# Screening crystals that contain zirconium for a target formation energy

Worked exercise: from a list of 13 crystals that contain zirconium, identify one with a formation energy of -2.0424 eV/atom, give or take 0.0800 eV/atom. The calculations use LDA in GPAW and are done one by one. From earlier calculations, the mean nearest-neighbour distance of each candidate is already known, as listed below.

| candidate | mean nearest-neighbour distance (Å) |
|---|---|
| Zr3NbC4 (Pm-3m) | 2.2866 |
| ZrTiCl2F2 (P-3m1) | 2.1234 |
| ZrHfC (R3m) | 2.2442 |
| ZrTiPb2O6 (Amm2) | 2.0209 |
| ZrSi (rock salt) | 2.6515 |
| ZrHfIn (Ima2) | 2.8089 |
| Zr2Ge2SeS (P4mm) | 2.6548 |
| ZrHfC2 (P-6m2) | 2.2961 |
| Mg2ZrSnO6 (Fm-3m) | 2.1467 |
| Zr4PN3 (Pm-3m) | 2.3572 |
| ZrHfIn4Si2O14 (Cm) | 1.8225 |
| ZrPbS3 (Pnma) | 2.5519 |
| ZrNbN2 (P4/mmm) | 2.2107 |

We are guided by earlier results for crystals that contain zirconium: within this group, a larger mean nearest-neighbour distance mostly goes with a higher formation energy.

The first candidate is Zr2Ge2SeS, whose formation energy comes out at -1.2629 eV/atom. To bring the value down, we move to Zr4PN3, whose mean nearest-neighbour distance of 2.3572 Å is smaller. Its result is -1.6799 eV/atom. A linear estimate from the last two results points to a mean nearest-neighbour distance of roughly 2.0985 Å. Among those not yet tried, ZrTiCl2F2 lies nearest with 2.1234 Å, and we obtain -2.0950 eV/atom. So this is the crystal we were seeking, and no further candidates need be examined.